## Search over biaxial strain in the (0001) plane for a chosen density of W2C (P-31m)

Question: at which biaxial strain in the (0001) plane does the density of W2C (P-31m) reach 17.08 g/cm³, within 0.02 g/cm³? Answered with PBEsol calculations in SIESTA. The available settings are -2.25, -1.5, -0.75 and 0 %, and no runs can be made at other values.

Run 1 at 0 % yields 16.96 g/cm³. Current value: too low. It is known that stretching a crystal usually lowers its density. This points to -1.5 % as the next setting, and it gives 17.19 g/cm³. From a linear estimate, the target lies at about -0.78 %. Running the nearest setting, -0.75 %: 17.08 g/cm³. That is near enough to 17.08 g/cm³, so the search ends after three runs.